Calculations with PET-MAD-S 1.6+D3(BJ) in UPET were performed for one candidate at a time, in order to identify among 8 crystals with the rock-salt structure one whose Young's modulus is 82 GPa, within 3 GPa. The volume per atom of each candidate, as known from earlier calculations, is listed in the following table.

```
candidate  volume per atom (Å³)
SrTe                     36.712
CaS                      22.794
CaSe                     25.722
MgTe                     25.735
SrO                      17.012
SrS                      27.209
SrSe                     30.264
MgS                      17.328
```

In the search, use was made of the tendency, seen in earlier results for crystals with the rock-salt structure, of a larger volume per atom to go mostly with a lower Young's modulus.

For CaS, the first candidate, the calculation gave 104 GPa. A crystal with a larger volume per atom was needed after this high value, and MgTe, at 25.735 Å³, was calculated, giving 80 GPa. This crystal is thus the one that was looked for, and no further candidates were calculated.